The aim is to find, among 8 crystals of space group R32, one whose lattice parameter a comes to 5.429 Å, within 0.020 Å. I ran RPBE in SIESTA for one candidate at a time. The table below gives the known mean atomic mass of every candidate.

| candidate | mean atomic mass (u) |
|---|---|
| ScInO3 | 41.55 |
| LaAl2BiO6 | 49.78 |
| AlInO3 | 37.96 |
| LaSc2BiO6 | 53.38 |
| LaGa2BiO6 | 58.33 |
| LaTi2BiO6 | 53.96 |
| AlGaO3 | 28.94 |
| GaInO3 | 46.51 |

For crystals of space group R32, the earlier data suggest a pattern: the mean atomic mass and the lattice parameter a mostly rise together. So when I needed a larger lattice parameter a, I looked at candidates with a higher mean atomic mass.

1. I started with LaTi2BiO6, whose lattice parameter a came out as 5.734 Å.
2. That is too high, so I moved to a crystal with a lower mean atomic mass: GaInO3, at 46.51 u. It gave 5.426 Å.

This crystal is the one I was looking for, so the search ends here.